Here is how I searched 9 crystals of space group P-6 that contain germanium for an elastic constant C12 of 145.67 GPa, within 7.00 GPa. The runs used PET-MAD-S 1.6 in UPET, one candidate at a time. These are the formation energies from earlier calculations, one per candidate.

\begin{tabular}{lr}
\hline
candidate & formation energy (eV/atom) \\
\hline
Ge3Sn3P8 & 0.08 \\
Ge3Sn3P6N2 & 0.06 \\
SrTiZn6Ge3 & -0.22 \\
Ga2Pt6Ge & -0.46 \\
Ge3Sn3N8 & 0.05 \\
Ge3Sn3P5N3 & 0.36 \\
SrZrZn6Ge3 & -0.33 \\
GaPt6SiGe & -0.53 \\
Ge3Sn3P2N6 & 0.18 \\
\hline
\end{tabular}

The choice follows a trend seen for crystals of space group P-6 that contain germanium: where the formation energy is higher, the elastic constant C12 is mostly lower. The first candidate was SrZrZn6Ge3. Its elastic constant C12 came out at 55.16 GPa. That is too low, so I picked a crystal with a lower formation energy: GaPt6SiGe, at -0.53 eV/atom. It gave 198.19 GPa. A straight line through the last two results puts the target at a formation energy of about -0.46 eV/atom. Of those left, Ga2Pt6Ge comes nearest, at -0.46 eV/atom. It gave 187.02 GPa. I stopped the search after three runs. We were aiming at 145.67 GPa, and the crystal did not turn up. From the results and the search rule, its formation energy should be between -0.46 eV/atom and -0.33 eV/atom. There is no untried candidate in that range. The nearest result was for Ga2Pt6Ge, at 187.02 GPa.